Adjusting the pressure until H2C5S2BrN2 (P2_1/c) has the required band gap

I looked for the pressure at which the band gap of H2C5S2BrN2 (P2_1/c) hits 1.207 eV (tolerance 0.004 eV), using LDA in Quantum ESPRESSO. The crystal structures used here were relaxed with r2SCAN+D3(BJ) first. Runs are only available at 0, 1, 2, 3 and 4 GPa.

I started at 3 GPa and got 1.197 eV.

That falls short, and the direction isn't clear from one run. At 2 GPa I get 1.206 eV. Close enough to 1.207 eV, so that ends the search after two runs.